A series of PBEsol calculations in Quantum ESPRESSO 7.5 was undertaken to establish the pressure at which the change in volume per atom of Cu (fcc) lies within 0.10 % of -2.68 %. The available settings are limited to 1.5, 3, 4.5 and 6 GPa, and calculations at intermediate values are not possible.

The initial run was made at 6 GPa and produced -3.37 %.

The starting setting was the most extreme one available. Its value fell short of the target. Settings on the far side do not exist, so the search moved the other way. With 4.5 GPa, the value is -2.62 %.

This value agrees with the target of -2.68 % within the tolerance, and the search ends here.

Between the runs, an interpolation places the exact value of -2.68 % at about 4.62 GPa.